From a set of 9 crystals that contain magnesium, a crystal with a minimum direct gap of 4.46 eV, within 0.07 eV, is to be found. For this, PBE+U calculations in VASP 6.6.1 are carried out on one candidate after another. Structural relaxation had been performed separately, with PBE, before the values reported here were computed. The table below gives the known mean atomic mass of every candidate.

```
candidate	structure	mean atomic mass (u)
Mg2Cd3S5	R3m	54.6
MgH4BrClO2	Cm	19.5
La2MgTiO6	R-3	44.6
MgTi2ZnO6	R3	28.1
Mg3Zn2O5	R-3m	28.4
MgZnSeS	P3m1	50.2
Mg2As2O7	C2/m	28.2
MgZnO2	Pmn2_1	30.4
MgZnO2	Cmmm	30.4
```

For crystals that contain magnesium, the minimum direct gap is mostly smaller where the mean atomic mass is higher, according to earlier results. This relation informs the selection. The first crystal taken up is Mg2As2O7, and its minimum direct gap is found to be 3.00 eV. Because the result lies below the target, the choice falls on a crystal with a lower mean atomic mass, namely MgH4BrClO2 (19.5 u). The calculated value is 4.45 eV. The result matches the target of 4.46 eV within the tolerance, so this crystal is the one sought, found after two runs.